Goal: the shear strain between [110] and [001] at which the mean nearest-neighbour distance of GaAs (zinc blende) reaches 2.441 Å, within 0.002 Å. Calculations with PBEsol in VASP answer this. Only the settings 0, +2.25, +4.5 and +6.75 % are available for runs.

We start at +6.75 % and obtain 2.420 Å. Since the first run, at an extreme setting, came out too low, settings on only one side are left. Next: +4.5 %, giving 2.430 Å. A straight line through the last two runs reaches the target at about +2.0 %. The nearest available setting, +2.25 %, gives 2.440 Å. This is close enough to the target, and the search ends after three runs.